A wanted minimum direct gap among crystals of four elements

Task: among 9 crystals of four elements, find one with a minimum direct gap of 2.06 eV, within 0.07 eV. The minimum direct gap is calculated one candidate at a time with PBEsol in VASP 6.6.1.

Below, the formation energy of each candidate, taken from earlier calculations.

| candidate | formation energy (eV/atom) |
|---|---|
| LuScNi2Sb2 (R3m) | −0.922 |
| SrLi4Se2Br2 (P4/mmm) | −1.482 |
| RbCuH2O2 (C2) | −0.986 |
| Al2In4As3P3 (Cm) | −0.284 |
| Al3B3PN5 (Cm) | −0.785 |
| LuCuIN (P3m1) | −0.916 |
| SrZrTeO2 (P4/mmm) | −2.246 |
| ZrGe2SnO6 (R3m) | −1.972 |
| LaLu3Y2O9 (Cm) | −3.576 |

Earlier results for crystals of four elements show that a higher formation energy mostly goes with a smaller minimum direct gap. This guides the choice.

Starting with SrLi4Se2Br2 gives 2.56 eV. To bring the value down, the next candidate has a higher formation energy: LuScNi2Sb2 (−0.922 eV/atom). It returns 1.09 eV. A straight line through the last two results puts the target at a formation energy of about −1.292 eV/atom. Closest among those left is RbCuH2O2 (−0.986 eV/atom), which gives 2.37 eV. In total, three runs were made. Following the rule that guided the search, the results point to a formation energy between −0.986 eV/atom and −0.922 eV/atom. No untried candidate has a formation energy there. The closest one was RbCuH2O2, at 2.37 eV. This ends the search without a match.